To find an entropy at 298 K of 26.8 J/(K·mol of atoms) within 0.7 J/(K·mol of atoms) among 15 crystals that contain hafnium, the candidates are calculated one by one with PET-OMAD-S in UPET. Earlier calculations give the volume per atom of each candidate, listed in the following table.

```
candidate            volume per atom (Å³)
ZrHf3C4 (Pm-3m)                      12.4
HfRu (CsCl type)                     16.5
HfRh3 (Cu3Au type)                   14.7
HfSiO4 (I4_1/amd)                    10.7
HfAl (Cmcm)                          18.5
HfFeSi (Pnma)                        14.1
Hf3TaB8 (P6/mmm)                      9.5
HfO2 (P2_1/c)                        11.3
HfCd (P4/nmm)                        20.7
Hf3TaC4 (Pm-3m)                      11.8
HfTaC2 (P4/mmm)                      11.5
Hf3TiN4 (P4/mmm)                     10.9
Hf3TiNi4Sn4 (P-43m)                  18.0
Ba2HfO4 (I4/mmm)                     16.4
ZrHfCo4Si4 (Cmmm)                    13.1
```

Earlier results for crystals that contain hafnium show that those with a larger volume per atom mostly have a higher entropy at 298 K. This guides the choice of candidates. The first candidate is Hf3TiN4, with an entropy at 298 K of 20.9 J/(K·mol of atoms). The result lies below the target. The search therefore moves to ZrHfCo4Si4, whose volume per atom is larger at 13.1 Å³, and obtains 23.3 J/(K·mol of atoms). A straight line through the previous two results reaches the target at a volume per atom of about 16.3 Å³. Calculating Ba2HfO4, the closest remaining candidate at 16.4 Å³, gives 29.5 J/(K·mol of atoms). A straight line through the last two results places the target at a volume per atom of about 15.0 Å³. Of the remaining candidates, HfRh3 comes closest with 14.7 Å³, and it gives 34.1 J/(K·mol of atoms). With HfRh3, the result moved away from the target. The volume per atom is therefore not all that counts, and further candidates are needed. Because the result is too high, HfFeSi is calculated next. Its volume per atom of 14.1 Å³ is smaller, and it yields 27.2 J/(K·mol of atoms). This crystal matches the target 26.8 J/(K·mol of atoms), so the search stops here after five runs.